Among 11 crystals that contain phosphorus, a crystal with a minimum optical phonon frequency of 108 cm⁻¹, within 4 cm⁻¹, is sought. Calculations with PBEsol in Quantum ESPRESSO are carried out for one candidate after another. Listed below, for each candidate, is the bulk modulus as obtained in earlier calculations.

```
candidate          bulk modulus (GPa)
GaIn2As2P (P3m1)                 62.3
B2SbP (R3m)                     128.9
Ca2PI (R-3m)                     36.9
AlGa2As2P (I-4m2)                75.5
B3PN2 (I-4m2)                   274.5
Al2GaP2N (P3m1)                 103.5
Ga6Sb5P (Pmm2)                   54.8
CuPN2 (I-42d)                   228.9
Al2GaP2N (Imm2)                 107.8
In4SbAs2P (R3m)                  53.8
Al3P2N (P3m1)                   102.5
```

A trend known from earlier results for crystals that contain phosphorus was used: a higher bulk modulus mostly goes with a higher minimum optical phonon frequency. First, Ga6Sb5P is calculated, giving a minimum optical phonon frequency of 43 cm⁻¹. With the result too low, Al2GaP2N (P3m1) is taken next, as its bulk modulus of 103.5 GPa is higher. It gives 81 cm⁻¹. A straight line through the last two results puts the target at a bulk modulus of about 138.1 GPa. Of the remaining candidates, B2SbP comes closest with 128.9 GPa, and it gives 147 cm⁻¹. The straight line through the two latest results indicates a bulk modulus of about 113.9 GPa. Among those left, Al2GaP2N (Imm2), at 107.8 GPa, is nearest. It yields 106 cm⁻¹. A value of 106 cm⁻¹ is obtained for Al2GaP2N (Imm2), which meets the target after four runs.